Using PBEsol in VASP 6.6.1, we look for a crystal with a minimum direct gap of 2.4 eV, within 0.1 eV, among 12 crystals that contain cadmium. The candidates are calculated one by one.

For each candidate, the mean nearest-neighbour distance is known from earlier calculations, as shown in the table.

```
candidate	structure	mean nearest-neighbour distance (Å)
ZnCd7Se8	P3m1	2.5991
Zn3Cd2Te4Se	R3m	2.6312
Cd2PbTe3	P3m1	2.8595
ZnAl3GaCdO8	R3m	1.9453
MgCdB4H16	Cmm2	1.3029
CdAg2SiSe4	I-4	2.4214
MgCd3Se2S2	R3m	2.5472
CdTiO3	Pna2_1	1.9744
In2CdS4	I-4	2.4816
Mg3Zn2CdTe6	P31m	2.6968
Zn3Cd2HgTe6	P3m1	2.6990
CaCdCu4Sn2S8	P-42m	2.3504
```

For crystals that contain cadmium, a larger mean nearest-neighbour distance mostly goes with a smaller minimum direct gap, according to earlier results. This helps us decide which candidate to try. We start with Cd2PbTe3. Its minimum direct gap is 1.1 eV. The result is below the target. We therefore pick a crystal with a smaller mean nearest-neighbour distance, CdAg2SiSe4 (2.4214 Å), and get 0.7 eV. With CdAg2SiSe4, the result moved the wrong way. The rule of thumb does not always hold, so other things besides the mean nearest-neighbour distance matter. The search continues. We need a higher result, which points to a smaller mean nearest-neighbour distance. ZnAl3GaCdO8, with 1.9453 Å, gives 2.8 eV. The last two results, joined by a straight line, point to a mean nearest-neighbour distance of about 2.0360 Å. Among those left, CdTiO3 is closest at 1.9744 Å. It gives 2.4 eV. That meets the target of 2.4 eV within the tolerance, so this is the crystal we wanted.